Search over 11 crystals of space group P4/mmm. Target density: 8.29 g/cm³ within 0.20 g/cm³. Each candidate is a separate PBEsol calculation in VASP.

Already available for all candidates: the mean atomic mass.

```
candidate   mean atomic mass (u)
SrHf2PbO6                   74.8
Mg2CoAg                     53.9
Hf2CN                       95.7
ZnHg3Te3Se                 141.1
GaPd5As                     96.7
NaLaHf2O6                   61.5
ScAl2InN4                   33.7
TaNb4VN6                    57.3
SrSc2HfO6                   45.2
CaNdV2O5                    40.7
ScPbSe2                    102.5
```

Known trend for crystals of space group P4/mmm: mean atomic mass and density mostly rise together. The choice of candidates follows this.

Hf2CN is calculated first. It gives 13.52 g/cm³.

That is too high. Next comes a crystal with a lower mean atomic mass: ScAl2InN4, at 33.7 u. It gives 5.41 g/cm³.

The two latest results on a straight line point to a mean atomic mass near 55.7 u. Of the remaining crystals, TaNb4VN6 is closest, with 57.3 u. It gives 9.31 g/cm³.

Linear estimate: mean atomic mass about 51.1 u. Closest left: Mg2CoAg, at 53.9 u. Value: 5.80 g/cm³.

Search ended without a match. From the results so far and the search rule, the wanted crystal should have a mean atomic mass between 53.9 u and 57.3 u. No untried candidate has a mean atomic mass in that range. Closest result: TaNb4VN6, at 9.31 g/cm³.